At which pressure does the band gap of GaAlP2 (R3m) reach 2.26 eV, within 0.01 eV? This is answered here by calculations with HSE06@PBE in GPAW. Before these calculations, the structures had been relaxed with another method, PBEsol. The data set covers the settings 0, 1.5, 3 and 6 GPa and no others.

A first calculation at 6 GPa yields 2.17 eV.

Run one used an extreme setting and fell short of the target. With only one direction left to try, 1.5 GPa came next and gave 2.26 eV.

That result is close enough to the target of 2.26 eV, and no further runs are needed.